## Finding the share of Rh replaced by Ag that gives Rh (fcc) a chosen volume per atom

What share of Rh replaced by Ag gives Rh (fcc) a volume per atom of 16.732 Å³, within 0.200 Å³? PBEsol calculations in SIESTA provide the answer. The choice is limited to 0, 25, 50, 75 and 100 %, since runs are possible only there.

Starting at 25 %, the value is 14.349 Å³.

Too low, but a single run gives no direction. A second run at 0 % gives 13.578 Å³.

Reversing direction, a run at 75 % gives 15.927 Å³.

The target is still further on, so 100 % comes next. It gives 16.784 Å³.

This is within the tolerance, so the search ends after four runs.